The question is which biaxial strain in the (111) plane gives BaTaO3 (cubic perovskite) a maximum zone-centre phonon frequency without LO shift of 542 cm⁻¹, to within 3 cm⁻¹. I answered it with PBE calculations in CP2K 2026.2. Runs are only available at -1.5, 0, +1.5 and +3 %.

A first run at 0 % gives 507 cm⁻¹. That is too low, and one run doesn't tell which way to go, so I tried +3 %: 475 cm⁻¹. Wrong way. Going to the other side, -1.5 % gives 542 cm⁻¹. This is within the tolerance, and the search is done.